We look for the biaxial strain in the (10-10) plane at which ZnHg4S5 (R3m) has a density of 6.805 g/cm³, within 0.008 g/cm³, and run PBE calculations in the unnamed plane-wave code to find it. Runs exist only at the following settings: -2.4, -1.6, -0.8 and 0 %.

At 0 %, the first calculation yields 6.701 g/cm³. Because the value is too low and stretching a crystal usually lowers its density, the search chooses -0.8 % next. That run returns 6.750 g/cm³. A straight line through the last two runs reaches the target at about -1.70 %. The nearest available setting is -1.6 %, which gives 6.801 g/cm³. With 6.801 g/cm³ at -1.6 %, the result lies within the tolerance, and the search ends after three runs.